# Setting the lattice parameter a of ZrSeS (P6_3mc) through the share of Zr replaced by Ti

The question here is at which share of Zr replaced by Ti the lattice parameter a of ZrSeS (P6_3mc) reaches 3.67 Å, within 0.01 Å. I answered it with r2SCAN+D3(BJ) calculations in the unnamed plane-wave code. Keep in mind that we can run it at 0, 25, 50, 75 and 100 %, and at no other setting.

The first run was at 50 %, with a result of 3.61 Å. That is too low, and from one run alone it isn't clear which way to go, so the second run was at 75 %. It gave 3.54 Å. A linear estimate from the last two runs gives about 29 %. The next run was therefore at 25 %, the nearest available setting, with a result of 3.67 Å. This result is close enough to 3.67 Å, so no further runs are needed. The search took three runs in total.